This search looks for the biaxial strain in the (001) plane that gives Si4Sn (Cm) a volume per atom of 23.48 Å³ ± 0.08 Å³. The runs are made with PBEsol in VASP 6.6.1. Runs are possible only at -2.4, -1.2, 0, +1.2 and +2.4 %.

At +1.2 %, the first calculation gives 23.06 Å³. So far the value is too low. It is known that stretching a crystal usually gives it more volume. This points to +2.4 % as the next setting. The result is 23.48 Å³. This lies within the tolerance. The search ends after two runs.